The lattice parameter a of NbBiTe4 (P2_1/m) should come to 6.7818 Å, within 0.0070 Å. Runs with r2SCAN+D3(BJ) in VASP 6.6.1 search for the pressure that gives it. The only available settings are 0, 1, 2 and 3 GPa.

The search starts at 3 GPa, which gives 6.6449 Å.

The current result is too low. This points to 1 GPa, because pressure usually shortens the lattice parameters, and the run at 1 GPa gives 6.7303 Å.

Drawing a straight line through the last two results puts the target near -0.2 GPa. The closest available setting is 0 GPa, which gives 6.7829 Å.

This meets the target of 6.7818 Å within tolerance, and no further runs are needed.

All runs described above, in the order they were made:

```
pressure (GPa)   a (Å)
3               6.6449
1               6.7303
0               6.7829
```